### Finding the share of N replaced by C at which ZrHf5N6 (C2/m) reaches a chosen shear modulus

For ZrHf5N6 (C2/m), we look for the share of N replaced by C that brings the shear modulus to 163.3 GPa, allowing a tolerance of 0.9 GPa. Each run is a calculation with PET-MAD-S 1.6 in UPET. It is worth stating the constraint explicitly: the only settings available for runs are 33.3, 50, 83.3 and 100 %.

At 83.3 %, the starting point, the result is 170.5 GPa.
That is too high, and from one run we cannot tell which way to go. So we try 33.3 % as well, which gives 154.3 GPa.
From a linear estimate based on the last two runs, the target should lie near 61 %. The run at 50 %, as close as the settings allow, gives 163.0 GPa.
That meets the tolerance, and we can stop after three runs.